Our task is to find the share of O replaced by S at which Na4SiGeO6 (Cm) has a formation energy of -1.7804 eV/atom, within 0.0600 eV/atom. We shall do this by running PBE calculations in VASP 6.6.1. Only the following settings are available for the runs: 0, 16.7, 66.7, 83.3 and 100 %.

At 100 %, the first run comes out at -0.9160 eV/atom. Our first run sat at one end of the range of settings, and the value it gave was too high. The only way forward is towards the other end, so we try 66.7 % next and obtain -1.3391 eV/atom.

The last two runs define a straight line, which crosses the target near 32 %. The closest setting on offer is 16.7 %. It gives -1.8216 eV/atom. That falls within the tolerance, and the search is complete.